Among 12 crystals of four elements, which one has a mean nearest-neighbour distance equal to 1.933 Å, to within 0.020 Å? We answer this by calculating the mean nearest-neighbour distance of candidates in turn, using GFN1-xTB in tblite. For every candidate the mean atomic mass is known beforehand, as listed here.

```
candidate    structure  mean atomic mass (u)
GaIn4AsP4          R3m                    73
Si3Ge2PbC2        Cmm2                    58
AlGaIn2As4        Pmm2                    78
Al2Ga4As3P3         Pm                    54
Al3In2As2P3        R3m                    55
GaIn3AsP3          R3m                    73
Al2GaAs2P         Imm2                    51
Si6GeSnC8           Cm                    28
Si3GeSnC5       C222_1                    34
NbWMoS6             P1                    63
Si3Ge2SnC2        Cmm2                    47
Al4Ga4SbP7          Pm                    45
```

Among crystals of four elements, a higher mean atomic mass has mostly gone with a larger mean nearest-neighbour distance in earlier results, and this guides which candidate to try.

We begin with GaIn3AsP3, and its mean nearest-neighbour distance is found to be 2.522 Å. The result is above the target. The next candidate should have a lower mean atomic mass, and Si3GeSnC5, at 34 u, gives 1.936 Å. So this is the crystal we were seeking, and no further candidates need be examined.